For Ba2SiO4 (Pnma), we ask which biaxial strain in the (010) plane gives a volume per atom of 16.33 Å³, with a tolerance of 0.03 Å³, and answer it with rigid-ion Morse runs in LAMMPS. Runs can be performed at -1.5, -0.75, 0, +0.75 and +1.5 %, but not at any intermediate setting.

Our first run is at 0 % and gives 16.51 Å³. The result so far is too high. Since stretching a crystal usually gives it more volume, we move to −0.75 %, which gives 16.35 Å³. This matches the target of 16.33 Å³ within the tolerance, so the search ends.